At which number of layers does the electron affinity of MoTe2 (P6_3/mmc) reach 3.36 eV, within 0.02 eV? Calculations with PBE0@PBE in GPAW answer this. These calculations use structures relaxed with rev-vdW-DF2. No setting other than 1, 2, 3 and 4 layers can be run.

The run at 1 layer comes first and gives 3.05 eV. Since the first run was already at an end of the range and came out too low, all remaining settings lie on one side. 2 layers is next and gives 3.22 eV.

The last step went the right way but not far enough, so the next run is at 3 layers. It gives 3.30 eV. Continuing in the same direction to 4 layers gives 3.35 eV, since the last step was not enough. The result is within tolerance, which ends the search after four runs.